# Thickness of a film with (11-20) faces and the mean nearest-neighbour distance of NbN (WC type)

At which thickness of a film with (11-20) faces does the mean nearest-neighbour distance of NbN (WC type) reach 2.15 Å, within 0.01 Å? MACE-MPA-0 calculations in MACE 0.3.16 are used to find out. Runs are available only at 4.4, 7.4, 10.4 and 13.3 Å.

The search starts at 4.4 Å, where the value is 2.11 Å. The first result, obtained at the outermost setting, is under the target. All remaining settings therefore lie in one direction, and the next run, with 7.4 Å, gives 2.15 Å. The result matches the target of 2.15 Å within the tolerance, so the search stops after two runs.